Calculations with PBEsol (unnamed code) were used to establish which pressure brings the lattice parameter b of GaInCu2O4 (C2/m) to 3.10 Å, with a tolerance of 0.01 Å. At 0, 2.5, 5 and 7.5 GPa, and at no other setting, runs could be performed.

Starting at 0 GPa, the calculation yields 3.13 Å. The value obtained so far is too high. Since pressure usually shortens the lattice parameters, the next run uses 5 GPa, which gives 3.08 Å. Next, 2.5 GPa is chosen as the available setting nearest to 3.0 GPa, where a straight line through the last two results meets the target. It gives 3.10 Å. This lies within the tolerance, so the search ends here.